For SrCu2O2 (I4_1/amd), the volume per atom depends on biaxial strain in the (110) plane. The aim is a value of 15.191 Å³, within 0.020 Å³. The calculations are done with PET-OMat-S in UPET. The settings at which a calculation may be performed are restricted to -2, -1, 0, +1 and +2 %.

The first run is at 0 %. It gives 15.000 Å³. So far the result was too low. It is known that stretching a crystal usually gives it more volume. That pointed to +2 % as the next setting. The run gave 15.202 Å³.

The target is 15.191 Å³, and this is within the tolerance. We stop here. Exactly 15.191 Å³ lies at about +1.89 %. This follows from interpolating between the runs.